## Which of the crystals of space group Amm2 has the wanted net spin moment per atom

We seek, among 13 crystals of space group Amm2, one with a net spin moment per atom of 1.50 μB (tolerance 0.07 μB). Candidates are calculated one by one with PBE in VASP. Earlier calculations give the density of states near the Fermi level of each candidate, listed below.

| candidate | DOS within 0.2 eV of the Fermi level (states/eV per atom) |
|---|---|
| Zn2CdNiO4 | 0.275 |
| Zn3CuO4 | 0.388 |
| Co9Rh | 0.907 |
| Fe4CoNi | 0.935 |
| Mn3CuAu2Sn2 | 0.743 |
| BaCaRu2O6 | 0.458 |
| VWSi4 | 0.668 |
| MnFeB2 | 0.542 |
| ZrCo2SnH6 | 0.466 |
| CaVSeO2 | 0.294 |
| FeCo9 | 0.944 |
| Co2Cu3AgSn2 | 0.697 |
| Ti2Nb3C2N3 | 0.599 |

Earlier results for crystals of space group Amm2 show that those with a higher density of states near the Fermi level mostly have a larger net spin moment per atom. This guides the choice.

Starting with Co2Cu3AgSn2, the calculated net spin moment per atom is 0.21 μB.

Below target, so the next candidate has a higher density of states near the Fermi level. This is Fe4CoNi, at 0.935 states/eV per atom, giving 2.17 μB.

A straight line through the last two results puts the target at a density of states near the Fermi level of about 0.854 states/eV per atom. Of those left, Co9Rh is nearest (0.907 states/eV per atom) and gives 1.55 μB.

That matches the target within the tolerance, and the search is complete after three runs.